## Searching crystals that contain indium for a given minimum direct gap

Candidates: 16 crystals that contain indium. Target minimum direct gap: 0.61 eV, within 0.08 eV. Method: BLYP in Quantum ESPRESSO, one candidate at a time. These calculations start from structures relaxed with r2SCAN.

Each candidate's mean atomic mass is listed below. No calculation is needed for it.

| candidate | mean atomic mass (u) |
|---|---|
| AlIn2As2P (Imm2) | 72.9 |
| InAlN2 (I-42d) | 42.5 |
| Sc2AlInO6 (R3) | 32.8 |
| InAlN2 (P3m1) | 42.5 |
| InAlN2 (R3m) | 42.5 |
| La2In2N3F3 (Pm) | 60.6 |
| AlGaIn4N6 (P3m1) | 53.3 |
| InAgI2 (I4/mcm) | 119.1 |
| InAlSb2 (R3m) | 96.3 |
| RbKInAgCl6 (F-43m) | 56.0 |
| InTlB2O6 (R-3) | 43.7 |
| AlInP2 (R3m) | 50.9 |
| AlGaIn4P6 (P3m1) | 61.8 |
| AlInCu2O4 (P2/m) | 41.6 |
| AlInAs2 (R3m) | 72.9 |
| Sc5InN6 (C2/m) | 35.3 |

Among crystals that contain indium, a higher mean atomic mass mostly goes with a smaller minimum direct gap. Earlier results show this. The choice of candidate follows it.

First up: La2In2N3F3, with a calculated minimum direct gap of 1.47 eV. The result is too high. Next is AlIn2As2P, with a higher mean atomic mass (72.9 u). It gives 0.46 eV. The value lies below the target. A candidate with a lower mean atomic mass is needed. AlGaIn4P6, at 61.8 u, gives 0.62 eV. The result matches 0.61 eV. This crystal is the answer.